Calculations with PET-OMat-S in UPET are used to identify which of 9 crystals of space group Pmmn that contain silver has a volume per atom of 12.711 Å³, within 0.100 Å³. The candidates are treated one at a time.

Prior to the search, the mean atomic mass of each candidate is known. These values are given below.

| candidate | mean atomic mass (u) |
|---|---|
| CuAg2Sn | 99.50 |
| Ag2PdSn | 110.22 |
| AlAg3 | 87.65 |
| Co3Ag | 71.17 |
| Cu2AgSn | 88.42 |
| AgPt | 151.48 |
| NiAg2Sn | 98.29 |
| AgAu | 152.42 |
| CuAg | 85.71 |

In earlier results for crystals of space group Pmmn that contain silver, the mean atomic mass and the volume per atom mostly rise together: a higher mean atomic mass goes with a larger volume per atom. This is used to select candidates.

A first calculation for CuAg2Sn yields 17.899 Å³.

Since the value is too high, a candidate with a lower mean atomic mass follows, namely Co3Ag with 71.17 u. The calculation gives 12.688 Å³.

This identifies the crystal sought, after two runs.